At what biaxial strain in the (110) plane does the minimum optical phonon frequency of Al2PN (P-4m2) come to 212 cm⁻¹, within 1 cm⁻¹? This is settled by calculations with PBE in VASP. No settings other than 0, +0.8, +1.6 and +2.4 % were accessible to the calculations.

The initial run at +0.8 % yields 209 cm⁻¹. With the value too low and only one run so far, a second run at +1.6 % is needed. It yields 206 cm⁻¹. A linear estimate from the last two runs puts the target near 0.00 %. The closest setting available is 0 %, which gives 212 cm⁻¹. The search thus ends after three runs, the target of 212 cm⁻¹ being met within the tolerance.

Each run described above appears in the table below, in the order carried out.

| strain (%) | min. optical phonon at Γ (cm⁻¹) |
|---|---|
| 0.8 | 209 |
| 1.6 | 206 |
| 0 | 212 |